### Setting the density of TaVCN (P3m1) by adjusting the biaxial strain in the (10-10) plane

Using VASP 6.6.1 at the PBEsol level, I search for the biaxial strain in the (10-10) plane that brings the density of TaVCN (P3m1) to 10.69 g/cm³, with a tolerance of 0.04 g/cm³. The settings available to me were 0, +1.5, +3 and +4.5 %, and I have no results in between.

I begin at 0 %, where I find 10.81 g/cm³. At this point my result was too high. It is known that stretching a crystal usually lowers its density, so the next setting I chose was +3 %, and it yielded 10.37 g/cm³. A linear estimate from the last two points gives about +0.8 %. I therefore run at +1.5 %, the nearest available setting, and get 10.59 g/cm³. I end this search without a suitable setting. The target of 10.69 g/cm³ falls between the results of the neighbouring settings 0 % and +1.5 %, and both lie outside the tolerance. The better of them is +1.5 %, giving 10.59 g/cm³. A straight-line estimate between them puts the target near +0.8 %.